Pressure and the lattice parameter a of ScAuH2F2 (R3m)

Calculations with PBE+D3(BJ) in VASP are used to locate the pressure at which the lattice parameter a of ScAuH2F2 (R3m) equals 3.291 Å to within 0.004 Å. Runs are available only at 0, 1.5, 3 and 4.5 GPa.

We begin at 0 GPa and obtain 3.303 Å.
Because pressure usually shortens the lattice parameters, a value that is too high calls for a move toward 3 GPa. That run gives 3.263 Å.
From the last two runs, a straight line places the target at roughly 0.9 GPa, so the nearest available setting, 1.5 GPa, is run next and gives 3.282 Å.
Between the adjacent settings 0 GPa and 1.5 GPa the result crosses 3.291 Å, yet neither run is within the tolerance. Of the two, 1.5 GPa is closer, giving 3.282 Å. A linear estimate puts the crossing at about 0.9 GPa.

The complete set of runs, in the order they were made, appears in the table below.

```json
[
  {"pressure (GPa)": 0, "a (Å)": 3.303},
  {"pressure (GPa)": 3, "a (Å)": 3.263},
  {"pressure (GPa)": 1.5, "a (Å)": 3.282}
]
```